# A search of crystals of space group Cmcm for a prescribed mean nearest-neighbour distance

This section searches 11 crystals of space group Cmcm for a mean nearest-neighbour distance of 3.112 Å within 0.020 Å, calculating one candidate at a time with PBE in GPAW 26.7.0.

The table below gives the known mean atomic mass of every candidate.

```
candidate,mean atomic mass (u)
ZrTlCuS3,76
ZnIn2Ge,92
Ba4BiP,132
CsYZnTe3,112
VFeO4,28
ZrSi2,49
CdCuAg,95
CuI,95
ZrSi,60
NaHf2CuSe5,93
CuBiSCl2,75
```

Among crystals of space group Cmcm, a higher mean atomic mass has mostly gone with a larger mean nearest-neighbour distance in earlier results, and the choice is made accordingly. The search begins with NaHf2CuSe5. Its mean nearest-neighbour distance is 2.628 Å. Too low a result calls for a higher mean atomic mass. The candidate Ba4BiP, at 132 u, gives 3.429 Å. A straight line through the last two results places the target at a mean atomic mass of about 117 u. Of the remaining candidates, CsYZnTe3 comes nearest (112 u), and it gives 2.957 Å. No match was found. The mean atomic mass of the wanted crystal should fall between 112 u and 132 u, judging by the results so far and the guiding rule, and no candidate left untried lies in that interval. Among the crystals computed in three runs, CsYZnTe3 came closest, with 2.957 Å.